I wanted to find the thickness of a film with (110) faces at which InAs (zinc blende) had a mean nearest-neighbour distance of 2.662 Å, to within 0.002 Å, and ran PBE calculations in GPAW 26.7.0 to find it. Only the settings 4.4, 8.8, 13.1 and 17.5 Å were available for runs, so I could not check anything in between.

Starting at 8.8 Å, I got 2.654 Å. Too low, and one point was not enough to know the direction. A second run at 13.1 Å gave 2.657 Å. The last step had gone the right way but not far enough, so the next run was at 17.5 Å, further on. It gave 2.661 Å. Since that was close enough to 2.662 Å, no further runs were needed.

For reference, these were all the runs, in the order they were done:

```
thickness (Å)	mean nearest-neighbour distance (Å)
8.8	2.654
13.1	2.657
17.5	2.661
```